Matching a target ionisation energy within films that contain silicon

The question is which of 9 films that contain silicon has an ionisation energy of 4.3 eV, within 0.1 eV. The ionisation energy is calculated with PBEsol in GPAW 26.7.0, one candidate at a time.

The table below lists the band gap for each candidate, taken from earlier calculations.

\begin{tabular}{lrrr}
\hline
candidate & crystal structure & film & band gap (eV) \\
\hline
ZnSiN2(11-20) & R-3m & 8.5 Å & 1.314 \\
SiS2(110) & I-42d & 11.4 Å & 2.381 \\
GeSiC2(100) & P-4m2 & 7.9 Å, H-capped & 2.008 \\
ZrSiO4(110) & F-43m & 5.8 Å & 1.208 \\
MgSiN2(100) & Pna2\_1 & 13.2 Å & 2.310 \\
Cd2SiSnP4(100) & I-4 & 11.5 Å & 0.870 \\
CaMgSi(001) & Pnma & 8.2 Å & 0.205 \\
SiGe3(010) & Imm2 & 13.1 Å, H-capped & 0.308 \\
Si2Ge(100) & C2/m & 11.7 Å, H-capped & 0.861 \\
\hline
\end{tabular}

Earlier results for films that contain silicon point to a tendency for the ionisation energy to be higher when the band gap is larger, and the search makes use of this. Starting with Si2Ge(100), the calculation gives 4.5 eV. Since the result lies above the target, the next candidate should have a smaller band gap. The crystal SiGe3(010), with 0.308 eV, gives 4.3 eV. This result lies within the tolerance, and the crystal is the one sought.